Minimum optical phonon frequency of SnS2 (CdI2 type) as a function of biaxial strain in the (0001) plane

Problem: at which biaxial strain in the (0001) plane does the minimum optical phonon frequency of SnS2 (CdI2 type) reach 191.3 cm⁻¹, within 0.7 cm⁻¹? Calculations with PBE+D3(BJ) in VASP answer this. Runs can be carried out at -2.4, -1.2, 0, +1.2 and +2.4 % and at no other setting.

First run: 0 %, result 199.6 cm⁻¹. This is too high. One run does not show which way to go, so a second run is made at +2.4 %. It gives 191.1 cm⁻¹.

This meets the target 191.3 cm⁻¹ within the tolerance. The search ends, having taken two runs. By interpolation between the runs, 191.3 cm⁻¹ lies at about +2.34 %.